We looked for a crystal with a maximum zone-centre phonon frequency without LO shift of 376.50 cm⁻¹, give or take 20.00 cm⁻¹, among 10 crystals of space group I-4. Candidates were calculated one by one with PET-OMat-S in UPET 0.3.1.

The table below gives the known mean atomic mass of each candidate.

| candidate | mean atomic mass (u) |
|---|---|
| ScAl2GaN4 | 28 |
| Ga5As4P | 68 |
| HfC5N8 | 25 |
| ZnSi2GeP4 | 40 |
| AlGaIn2Sb4 | 102 |
| ZnAg2SiSe4 | 78 |
| LiPbBO4 | 41 |
| Al5SbP4 | 38 |
| Hf2VAlO8 | 47 |
| Cu2GePbSe4 | 90 |

In earlier results for crystals of space group I-4, the ones with a higher mean atomic mass have mostly had a lower maximum zone-centre phonon frequency without LO shift. We use this to pick the next candidate.

First up is ScAl2GaN4. Its maximum zone-centre phonon frequency without LO shift comes out at 662.47 cm⁻¹. That is too high, so next comes a crystal with a higher mean atomic mass: Hf2VAlO8, at 47 u. It gives 794.72 cm⁻¹. That went the wrong way: Hf2VAlO8 is further from the target, which shows that the mean atomic mass doesn't decide everything. We carry on. Since that is too high, we pick ZnAg2SiSe4, whose mean atomic mass is higher at 78 u. Its result is 373.97 cm⁻¹. This is the crystal the search was after, found after three runs.